Target: band gap of 3.66 eV, within 0.10 eV, among 13 crystals that contain indium. Method HSE03, program VASP, one candidate per run. Relaxation of the structures had been done with PBE in advance.

The mean atomic mass, already known, is listed for each candidate:

| candidate | mean atomic mass (u) |
|---|---|
| GaInAs2 (P-4m2) | 83.60 |
| GaInAsP (Pmc2_1) | 72.61 |
| InBAs2 (P3m1) | 68.87 |
| In3SbAs2 (I-4m2) | 102.68 |
| AlInO3 (R3c) | 37.96 |
| KInBr2 (P-3m1) | 78.43 |
| AlIn2N3 (I-4m2) | 49.77 |
| InPS4 (I-4) | 45.67 |
| InCuO2 (R-3m) | 52.59 |
| InAuSb2 (P3m1) | 138.83 |
| TiIn3O6 (R3) | 48.83 |
| LuInO3 (P6_3/mmc) | 67.56 |
| AlInO3 (R-3c) | 37.96 |

The selection was guided by earlier results for crystals that contain indium, according to which those with a higher mean atomic mass mostly have a smaller band gap.

First run, GaInAsP: band gap 0.95 eV. Since the result is too low, AlInO3 (R3c) follows, its mean atomic mass being lower at 37.96 u. It gives 3.59 eV. This matches the target within the tolerance, and the search ends with this crystal.